The task is to find the pressure at which Sc2ZnSiO6 (I4/m) has a band gap of 1.793 eV, within 0.008 eV. For this, calculations are made with LDA in CP2K 2026.2. The choice of settings is limited, since a run can be set up only at 0, 2, 4 and 8 GPa.

At 0 GPa, the first run gives 1.944 eV.

The first run was made at an end of the range, and the value obtained was too high. Only the settings on one side therefore remain, so 4 GPa is tried next. It gives 1.860 eV.

By a linear estimate through the last two points, about 7.2 GPa would be needed. The run is therefore made at 8 GPa, the nearest available setting, and gives 1.787 eV.

This is within the tolerance, so the search is complete.